Determination of the biaxial strain in the (001) plane required for a target volume per atom in LaN (rock salt)

Calculations at the PBEsol level with GPAW were used to find the biaxial strain in the (001) plane for which the volume per atom of LaN (rock salt) equals 18.80 Å³ to within 0.04 Å³. Runs can be performed only at the settings 0, +1, +2 and +3 %, and no intermediate values are accessible.

At 0 %, a value of 18.10 Å³ was obtained.

The value obtained so far was too low. Since stretching a crystal usually gives it more volume, the search moved to +2 %, which gave 18.57 Å³.

A straight line through the last two runs reaches the target at about +3.0 %. The nearest available setting, +3 %, gave 18.81 Å³.

The deviation from the target of 18.80 Å³ is smaller than the tolerance, and the search was stopped at this point.